Which of these 13 crystals of two elements has a c-axis Drude plasma energy of 3.8 eV, give or take 0.2 eV? We work through them one by one with r2SCAN runs in the unnamed plane-wave code. The table below gives the Fermi velocity of each candidate, taken from earlier calculations.

| candidate | structure | mean Fermi velocity (×10⁵ m/s) |
|---|---|---|
| TaMo2 | I4/mmm | 8.1 |
| CdSi2 | CdI2 type | 11.7 |
| Cu3Pt | P-6m2 | 8.8 |
| TiS | NiAs type | 2.7 |
| TaMo2 | P-3m1 | 7.4 |
| IrRu3 | P-6m2 | 6.3 |
| WMo3 | P4/mmm | 4.9 |
| TiGa3 | P4/mmm | 4.9 |
| TiAl | I4_1/amd | 3.4 |
| TaMo | P4/nmm | 7.3 |
| AgRh | P3m1 | 3.5 |
| Al2Mo | P4/mmm | 4.4 |
| MoSb | WC type | 5.6 |

Earlier work on crystals of two elements suggests a rule of thumb: where the Fermi velocity is higher, the c-axis Drude plasma energy is mostly higher too. We follow it here. We started with WMo3. Its c-axis Drude plasma energy comes out at 7.4 eV. Since the value exceeds the target, the next candidate is TiS, whose Fermi velocity is lower at 2.7 ×10⁵ m/s. Its result is 3.3 eV. From a straight line through the last two results, we'd want a Fermi velocity near 3.0 ×10⁵ m/s. TiAl comes nearest (3.4 ×10⁵ m/s) and gives 3.1 eV. The result for TiAl goes against the guide, so there is more at play than Fermi velocity. We keep going. We need a higher value and turn to Al2Mo, with a higher Fermi velocity of 4.4 ×10⁵ m/s. It returns 3.7 eV. So this crystal is the one the search was after. Done after four runs.